r2SCAN calculations in VASP 6.6.1 are used to find the biaxial strain in the (100) plane at which the density of Zr3HfO8 (Pmm2) equals 7.09 g/cm³ to within 0.01 g/cm³. Runs are available at 0, +0.8, +1.6 and +2.4 % and at no other settings.

At 0 %, the starting point, the calculation yields 7.16 g/cm³. The value obtained so far is too high. Since stretching a crystal usually lowers its density, the next run uses +0.8 %, which gives 7.09 g/cm³. This is within the tolerance, so the search is complete.